Ba3BiN (Pm-3m), maximum zone-centre vibration frequency. Want 238 cm⁻¹, within 20 cm⁻¹. Will scan share of Ba replaced by Ca. PBEsol calculations in Quantum ESPRESSO 7.5. Settings are limited to 0, 33.3, 66.7 and 100 %. Other values cannot be run.

At 100 % the value is 299 cm⁻¹. The value from the first run was too high. That run was already at an end of the available settings. So the search moves to the one side left. Next is 66.7 %, with 279 cm⁻¹. Closer, still short. Further to 33.3 %. Result: 178 cm⁻¹. Target 238 cm⁻¹ sits between 33.3 % and 66.7 %. No available setting in between. Neither result is within the tolerance. Closest: 66.7 %, 279 cm⁻¹. Straight-line estimate for the target: about 53 %.